### Locating a target value of formation energy among crystals that contain cadmium

This section describes a search among 11 crystals that contain cadmium for a formation energy of −0.256 eV/atom (tolerance 0.050 eV/atom). Candidates were calculated sequentially with PBE in VASP.

The table below gives the mean nearest-neighbour distance of each candidate, taken from earlier calculations.

| candidate | mean nearest-neighbour distance (Å) |
|---|---|
| Cd5Ge3H (I4/mcm) | 2.44 |
| LiMgCdPd (F-43m) | 2.82 |
| CdCoC2O6 (R-3) | 1.49 |
| Zn2Cd3SnO6 (P3m1) | 2.13 |
| ZnCdSeS (Pm) | 2.46 |
| CdRh2Ge2Pb (Cm) | 2.68 |
| Li2Cd4AgAu (R3m) | 2.86 |
| Cd3HgS4 (Pm) | 2.57 |
| Li2CdPt (F-43m) | 2.77 |
| Cd8Ni3Ir3 (C2/m) | 2.67 |
| Zn2Cd2TeS3 (P3m1) | 2.47 |

Earlier results for crystals that contain cadmium show that those with a larger mean nearest-neighbour distance mostly have a higher formation energy, and this trend was used to guide the choice of candidates.

We began with Zn2Cd3SnO6, obtaining a formation energy of −1.084 eV/atom.

As the result falls short of the target, we turned to Li2Cd4AgAu, whose mean nearest-neighbour distance is larger (2.86 Å). The calculated value is −0.228 eV/atom.

This crystal meets the requirement, and no further candidates were examined.